Among 16 crystals of space group R-3m, a crystal with an effective electron mass of 0.43 mₑ, within 0.02 mₑ, is sought. The candidates are calculated individually with PBEsol in VASP 6.6.1. Previous calculations give the following minimum direct gaps for the candidates.

```
candidate    minimum direct gap (eV)
SrPbSe2                          1.4
ZrSn3S8                          0.7
CaZn3O4                          1.6
Cs4GeSnCl12                      2.3
Cs4HgP2                          1.1
KScTe2                           1.2
KAsO2                            1.7
Sc3NO3                           1.8
CsMgCl3                          5.1
Ca2Ga2HgO6                       0.6
Ge2Pb3Te5                        0.5
GaN                              1.2
RbBiTe2                          1.2
CsLuS2                           2.6
NaN3                             4.4
CsBiSe2                          1.4
```

Among crystals of space group R-3m, a larger minimum direct gap has in earlier results mostly gone together with a larger effective electron mass. The search makes use of this tendency.

For the first candidate, Cs4HgP2, the effective electron mass comes out as 0.30 mₑ. The result is too low, so a crystal with a larger minimum direct gap is taken next: CaZn3O4, with a minimum direct gap of 1.6 eV. It gives 0.24 mₑ. The result for CaZn3O4 moved away from the target, contrary to the rule of thumb, so minimum direct gap is not all that matters. The search continues. Since the value falls short of the target, the next candidate has a larger minimum direct gap. This is CsLuS2 (2.6 eV), which yields 0.42 mₑ. This candidate satisfies the target within the tolerance, which completes the search after three runs.